The goal here is to find, among 11 crystals that contain lithium, a crystal with a formation energy of -0.54 eV/atom, within 0.07 eV/atom. Each candidate is calculated separately with MACE-MPA-0 in MACE. The mean nearest-neighbour distance of each candidate is known from earlier calculations and is listed below.

| candidate | mean nearest-neighbour distance (Å) |
|---|---|
| Li2ZnSi3 (P3m1) | 2.51 |
| CaLi2Ta2O7 (I4/mmm) | 2.05 |
| LiCoAs (P4/nmm) | 2.47 |
| LiCuBi2O6 (R32) | 1.95 |
| LiZn2Ni (Heusler) | 2.55 |
| LiAuIr2O6 (R3) | 2.01 |
| Li4S3O (P3m1) | 2.21 |
| Li6PbO5 (I4mm) | 1.99 |
| LiIn (Fd-3m) | 2.98 |
| LiMg2In2Ir3 (P-4m2) | 2.76 |
| BaLi2O2 (I4_1/amd) | 2.00 |

Earlier results for crystals that contain lithium show that those with a larger mean nearest-neighbour distance mostly have a higher formation energy. We use this to guide the choice of the next candidate.

1. The search starts with Li6PbO5, which gives -1.75 eV/atom.
2. The value falls short of the target, so we go to a larger mean nearest-neighbour distance. For Li2ZnSi3 (mean nearest-neighbour distance 2.51 Å), the result is -0.11 eV/atom.
3. Drawing a straight line through the previous two points, the target should be near a mean nearest-neighbour distance of 2.37 Å. The nearest remaining candidate is LiCoAs, at 2.47 Å, which gives -0.50 eV/atom.

This result meets the tolerance, so this crystal is the one we wanted.